We want to find the biaxial strain in the (001) plane at which CsIn2Ag2As3 (P-4m2) has a mean nearest-neighbour distance of 2.796 Å, to within 0.001 Å. The calculations are done with PBEsol in VASP. Keep in mind that calculations are possible at -0.75, 0, +0.75 and +1.5 % and at no other settings.

Run 1 is made at −0.75 %. Result: 2.784 Å. Known from physics: stretching a crystal usually moves its atoms apart. With the current value too low, the search moves to +0.75 % and obtains 2.792 Å. A straight line through the last two runs reaches the target at about +1.50 %. The nearest available setting is +1.5 %, which gives 2.796 Å. The result is within the tolerance, which completes the search. In total we made three runs.

For reference, all runs are collected in the following table in the order they were carried out.

\begin{tabular}{lr}
\hline
strain (\%) & mean nearest-neighbour distance (Å) \\
\hline
-0.75 & 2.784 \\
0.75 & 2.792 \\
1.5 & 2.796 \\
\hline
\end{tabular}